Target: an ionisation energy of 5.5 eV, within 0.1 eV, among 9 films that contain phosphorus. Method: PBEsol+D3(BJ) in SIESTA, one candidate per run. Structural relaxation was not part of these runs. It had been done before, with PBEsol.

For each candidate, the table lists the band gap obtained in earlier calculations.

| candidate | crystal structure | film | band gap (eV) |
|---|---|---|---|
| Ga4InSb4P(010) | Cm | 4.3 Å | 1.192 |
| Ga2InSb2P(100) | I-4m2 | 4.3 Å | 0.410 |
| GaIn2P3(100) | I-4m2 | 8.1 Å | 1.140 |
| Ga2AsP(11-20) | R3m | 7.8 Å | 1.069 |
| In5As2P3(11-20) | R3m | 6.3 Å | 0.501 |
| GaInP2(100) | Pmn2_1 | 8.0 Å | 1.303 |
| In5Sb3AsP(11-20) | R3m | 8.9 Å | 0.901 |
| Ga3As2P(100) | Pmn2_1 | 5.9 Å | 0.236 |
| AlP(11-20) | wurtzite | 17.4 Å | 1.715 |

A guide for the search comes from earlier results for films that contain phosphorus. Within this group, a larger band gap mostly goes with a higher ionisation energy. Candidate 1 is GaInP2(100), giving 5.3 eV. Because the last result falls short of the target, AlP(11-20) is taken next for its larger band gap of 1.715 eV. Its result is 5.5 eV. The result matches the target of 5.5 eV within the tolerance, and this crystal is the one sought. The search ends after two runs.